## Tuning the density of Mo2Te3Se (P3m1) by strain along [0001] under uniaxial stress

At which strain along [0001] under uniaxial stress does the density of Mo2Te3Se (P3m1) reach 7.620 g/cm³, within 0.010 g/cm³? I answer this question with calculations using rev-vdW-DF2 in VASP. The available data are limited to the settings -1.6, -0.8, 0, +0.8 and +1.6 %.

I started the search at 0 %, where the value comes out as 7.523 g/cm³. It is known that stretching a crystal usually lowers its density. With the current value too low, this points me towards -0.8 %, where the result is 7.574 g/cm³.

From the last two runs, a linear estimate puts the target at roughly -1.52 %. At -1.6 %, the nearest available setting, the result is 7.625 g/cm³. The result falls within the tolerance, and three runs were enough to reach it.